Target: a mean nearest-neighbour distance of 2.505 Å for Al4SbAs3 (P-43m), within 0.001 Å. Setting varied: biaxial strain in the (001) plane. Method: PBEsol in GPAW. Values are available at 0, +0.75, +1.5 and +2.25 %. Other settings have no entries.

The first run, at 0 %, gives 2.499 Å. The last value was too low. It is known that stretching a crystal usually moves its atoms apart. The next run therefore uses +1.5 %, and the result is 2.511 Å.

By a straight line through the last two points, the target lies at about +0.75 %. Nearest setting: +0.75 %. Result: 2.505 Å. This is within the tolerance. The search ends here.